Sought: a crystal among 10 films that contain tellurium with an ionisation energy of 5.34 eV, to within 0.03 eV. Calculations use PBE in GPAW, one candidate after another. Each candidate's band gap is known from earlier calculations and appears in the following table.

| candidate | crystal structure | film | band gap (eV) |
|---|---|---|---|
| MgZn2CdTe4(010) | Cm | 11.2 Å | 1.7 |
| Ga2SiTe(11-20) | P3m1 | 4.1 Å | 1.4 |
| Cd2SnTe3(100) | I4/mmm | 4.4 Å | 1.0 |
| MnCdTe2(11-20) | P-3m1 | 4.2 Å | 0.4 |
| HfSiTe4(110) | Cmc2_1 | 7.6 Å | 0.4 |
| CdPbTeSe(11-20) | R3m | 6.5 Å | 1.6 |
| Hg3TeSe2(110) | – | 7 Å, Se at the surface | 0.5 |
| MgCd3Te2Se2(11-20) | P3m1 | 6.8 Å | 1.8 |
| GeSnTeSe(11-20) | R3m | 6.4 Å | 0.5 |
| LiGaTe2(110) | I-42d | 9.1 Å | 1.8 |

Within films that contain tellurium, band gap and ionisation energy mostly rise together in earlier results, with a larger band gap giving a higher ionisation energy. This guides which candidate comes next.

First up is CdPbTeSe(11-20), with a result of 4.97 eV. The value falls short, so the next candidate has a larger band gap: MgCd3Te2Se2(11-20) (1.8 eV), giving 5.60 eV. Linear estimate from the last two results: a band gap of about 1.7 eV. The closest remaining candidate is MgZn2CdTe4(010), at 1.7 eV, giving 5.36 eV. This crystal meets the target within the tolerance, which ends the search.